Calculations with PBEsol in VASP 6.6.1 are used to track down the strain along the line at right angles to a shortest lattice vector under uniaxial stress at which the ionisation energy of ZrPtS4 (single layer) comes to 5.79 eV, allowing a margin of 0.01 eV. Runs are available at -2, -1, 0, +1 and +2 % and at no other settings.

A first calculation at 0 % yields 5.91 eV. The result lies above the target. To find out which way to go, a second run is made at +2 %, and it gives 6.04 eV. A straight line through the last two runs reaches the target at about −1.8 %. The nearest available setting is −2 %, which gives 5.78 eV. This is within the tolerance of the target value, so no further runs are needed.